# Target longitudinal speed of sound for ScIn3O6 (R3): search over the share of In replaced by Al

At which share of In replaced by Al does the longitudinal speed of sound of ScIn3O6 (R3) reach 6.9 km/s, within 0.2 km/s? We answer this with SevenNet-l3i5 calculations in SevenNet 0.13.0. Calculations can be done at 0, 33.3, 66.7 and 100 % only.

First run: 66.7 %, giving 7.7 km/s. This is too high. One run does not show which way to go, so a second run is made at 0 %. It gives 6.2 km/s. A linear estimate from the last two runs puts the target near 31 %. We run at 33.3 %, the closest setting, and get 6.9 km/s. At 33.3 %, the result of 6.9 km/s lies within tolerance of the target. The search ends here.